### Finding the pressure that gives LiAlO2 (R-3m) a chosen mean nearest-neighbour distance

For LiAlO2 (R-3m), we need the pressure at which its mean nearest-neighbour distance comes to 1.938 Å within 0.002 Å. We find it with r2SCAN+D3(BJ) runs in GPAW. The available settings are 0, 3, 6 and 12 GPa, and runs are limited to these.

Starting at 0 GPa, the calculation yields 1.957 Å.

So far the result is too high. Given that pressure usually brings the atoms closer together, 6 GPa is the natural next step, and it gives 1.937 Å.

The target of 1.938 Å is thus met within the tolerance after two runs.

For exactly 1.938 Å, interpolation between runs suggests about 5.70 GPa.